The question here is which of the 9 crystals that contain platinum comes to a Debye temperature of 366.15 K, to within 6.00 K. Calculations are done one candidate at a time, with PET-OMat-S in UPET 0.3.1.

Earlier calculations give the following values of volume per atom for the candidates:

\begin{tabular}{lr}
\hline
candidate & volume per atom (Å³) \\
\hline
MnFePdPt (Pmmm) & 14.380 \\
Al8Ag3Au4Pt (P1) & 17.310 \\
Sr2PdPt3 (R-3m) & 20.457 \\
AgPt (R-3m) & 16.393 \\
CoNiPt (P2/m) & 12.618 \\
MnGaPtOs (R3m) & 14.357 \\
TaPt3 (Cu3Au type) & 15.939 \\
Co7Pt (Fm-3m) & 11.610 \\
PdPtSi (P-43m) & 15.703 \\
\hline
\end{tabular}

The choice was guided by earlier results for crystals that contain platinum: where the volume per atom is larger, the Debye temperature is mostly lower. A first calculation for Al8Ag3Au4Pt returns 222.82 K. As the result falls short of the target, the next candidate has a smaller volume per atom. CoNiPt (12.618 Å³) yields 366.76 K. This crystal is therefore the one sought, and the search ends here.